This section follows a search for the strain along [11-20] under uniaxial stress that gives Mo2TeSe3 (P3m1) a uniaxial stress of 1.88 GPa, within 0.40 GPa, the uniaxial stress being calculated with PBE+D3(BJ) in GPAW 26.7.0. The search is confined to the settings -2.4, -1.2, +1.2 and +2.4 %, since these are the only ones at which a run can be made.

Starting at -1.2 %, one obtains -2.06 GPa.

It is known that more stretching needs more tensile stress. With the current value too low, this fixes the side on which the search must continue, and the run with +1.2 % returned 1.85 GPa. That is close enough to 1.88 GPa, so no further run is needed.